**Selecting a crystal with a prescribed band gap from crystals that contain yttrium**

Among 11 crystals that contain yttrium, the aim is to find one whose band gap equals 2.27 eV to within 0.20 eV. Candidates are calculated one after another with r2SCAN in the unnamed code.

The volume per atom of the candidates, as obtained in earlier calculations, is summarised in the following table.

| candidate | structure | volume per atom (Å³) |
|---|---|---|
| LaYTa2O8 | C2 | 13.0 |
| Y2GaP3 | P-6m2 | 21.4 |
| YPb3 | Cu3Au type | 28.7 |
| YPt2PbP | P4/nmm | 20.3 |
| PaYO4 | I4_1/amd | 12.9 |
| Y2Hf2O7 | Fd-3m | 13.0 |
| Y2InCu3O6 | C2/m | 14.8 |
| Y3N2 | R-3m | 18.5 |
| YAuS2 | P3m1 | 24.4 |
| La2YH6F3 | R-3m | 16.3 |
| La2YScO6 | P2_1/c | 14.3 |

Within crystals that contain yttrium, earlier results link a larger volume per atom to a smaller value of band gap in most cases. The candidates are chosen accordingly.

Starting with La2YScO6, the band gap is found to be 4.74 eV.

This result is too high, so the next candidate has a larger volume per atom: Y2GaP3, with 21.4 Å³. It gives 0.00 eV.

The last two results, joined by a straight line, point to a volume per atom of about 18.0 Å³. Y3N2, with 18.5 Å³, is the closest remaining candidate and gives 0.00 eV.

The result lies below the target. The search therefore moves to Y2InCu3O6, whose volume per atom is smaller at 14.8 Å³, and obtains 2.18 eV.

With this result the search for a crystal matching 2.27 eV is complete.